**Searching over pressure for a target lattice parameter a in Si (P6_3/mmc)**

The aim here is to find the pressure that gives Si (P6_3/mmc) a lattice parameter a of 3.7889 Å, within 0.0050 Å. I ran the calculations with PBEsol in GPAW 26.7.0. The settings are limited to 0, 2, 4 and 8 GPa, so any run has to use one of them.

The first run, at 0 GPa, gave 3.8304 Å. The value so far is too high. Since pressure usually shortens the lattice parameters, I moved to 4 GPa, which gave 3.7795 Å. Since the target falls between the runs at 0 GPa and 4 GPa, I chose 2 GPa, between the two. It gave 3.8039 Å. This search ended without a match. 2 GPa and 4 GPa are next to each other among the available settings, and their results enclose 3.7889 Å, yet both fall outside the tolerance. I record 4 GPa as the closest, with 3.7795 Å. Interpolating linearly between them puts the target at about 3.2 GPa.